**Search among crystals that contain vanadium for a crystal with the wanted formation energy**

This search goes through 9 crystals that contain vanadium one at a time, calculating the formation energy with PBEsol in Quantum ESPRESSO 7.5, until one reaches -0.24 eV/atom within 0.06 eV/atom. From earlier work, the mean nearest-neighbour distance of each candidate is as follows.

```json
[
  {"candidate": "TaV4C5 (I4/mmm)", "mean nearest-neighbour distance (Å)": 2.04},
  {"candidate": "VRu (Imma)", "mean nearest-neighbour distance (Å)": 2.52},
  {"candidate": "ZrVC (R3m)", "mean nearest-neighbour distance (Å)": 2.11},
  {"candidate": "NbVC (P3m1)", "mean nearest-neighbour distance (Å)": 2.08},
  {"candidate": "TaVSe2O2 (Cmmm)", "mean nearest-neighbour distance (Å)": 2.16},
  {"candidate": "Hf2NbVO8 (Cmm2)", "mean nearest-neighbour distance (Å)": 2.00},
  {"candidate": "V2GaBiO8 (P-1)", "mean nearest-neighbour distance (Å)": 1.81},
  {"candidate": "TaVCN (R3m)", "mean nearest-neighbour distance (Å)": 2.10},
  {"candidate": "VN (NiAs type)", "mean nearest-neighbour distance (Å)": 2.05}
]
```

As a guide: in earlier results for crystals that contain vanadium, a larger mean nearest-neighbour distance usually came with a higher formation energy.

1. First up is ZrVC, which gives -0.48 eV/atom.
2. The value falls short, so we pick TaVSe2O2, with a larger mean nearest-neighbour distance of 2.16 Å. Result: -1.53 eV/atom.
3. The rule of thumb fails for TaVSe2O2, whose result is further off than before. So more than mean nearest-neighbour distance is at work here. Carrying on. As the result is below the target, the next candidate should have a larger mean nearest-neighbour distance. VRu, at 2.52 Å, comes out at -0.22 eV/atom.

VRu gives -0.22 eV/atom, close enough to -0.24 eV/atom. Search closed after three runs.